Calculations with PBEsol in the unnamed code are used to find out at which pressure the volume per atom of Ba2NbBiO6 (P4/mmm) equals 15.03 Å³, to within 0.05 Å³. Only the settings 0, 2.5, 5, 7.5 and 10 GPa can be computed.

A first run is made at 0 GPa. It gives 15.57 Å³. Because pressure lowers the volume per atom, and the value so far is too high, the workflow moves to 5 GPa. This run gives 15.00 Å³.

That is close enough to the target of 15.03 Å³, and the search stops after two runs. If the results are interpolated, the setting for exactly 15.03 Å³ comes out at about 4.74 GPa.